The volume per atom of crystals of space group R-3m and a search for a target value

The task: among 13 crystals of space group R-3m, find one whose volume per atom is 21.15 Å³, within 0.50 Å³. We run PBE in VASP 6.6.1 for one crystal at a time.

For each candidate we already know the mean atomic mass. The table lists it.

```
candidate	mean atomic mass (u)
DyAgS2	83.62
CoNi4Si10	38.30
Al4Pb	63.03
Sc2Ni3S2	47.16
TaNb3C4	63.46
Pr2DyNi3Ge6	88.01
SbAs3	86.63
InCd3	113.01
Zn2Al3GaO8	29.24
Zr2HfGe2O10	44.41
K2CaC2O6	21.66
Mn2SO	39.48
Pr2Ga2Fe15C3	58.86
```

Among crystals of space group R-3m, a higher mean atomic mass mostly goes with a larger volume per atom, according to earlier results. That helps us pick the next candidate.

First up is CoNi4Si10, with a volume per atom of 13.25 Å³. The result is too low. We move to a higher mean atomic mass and take DyAgS2 (83.62 u). It gives 21.42 Å³. So the search ends here, after two runs. This is the crystal we wanted.